Tuning the biaxial strain in the (010) plane to reach a chosen mean nearest-neighbour distance in Ba2ScNbO6 (Pmm2)

Here is the question. At which biaxial strain in the (010) plane does the mean nearest-neighbour distance of Ba2ScNbO6 (Pmm2) reach 2.146 Å, within 0.001 Å? We answer it with PBEsol calculations in VASP. The catch is that runs exist for -1.2, 0, +1.2 and +2.4 % and for nothing in between.

The search begins at +2.4 %, which gives 2.149 Å.

Right now we are too high. From physics, stretching a crystal usually moves its atoms apart. So the next run should use +1.2 %. That run gives 2.145 Å. This is close enough to 2.146 Å. We are done, after two runs.